**Target minimum direct gap for Ga2SeS (P6_3mc): search over biaxial strain in the (0001) plane**

We search for the biaxial strain in the (0001) plane that brings the minimum direct gap of Ga2SeS (P6_3mc) to 2.02 eV, allowing 0.02 eV, using r2SCAN+D3(BJ) in VASP. The available runs cover -1.5, -1, -0.5 and 0 % and no other settings.

We start at 0 % and obtain 1.79 eV. Run one was made at the edge of the available settings. Its value was too low, which leaves settings on one side only. Setting -0.5 % comes next and gives 1.91 eV. A linear estimate from the last two runs puts the target near -0.96 %. We run at -1 %, the closest available setting, and obtain 2.03 eV. With this, the target is met and the search is complete.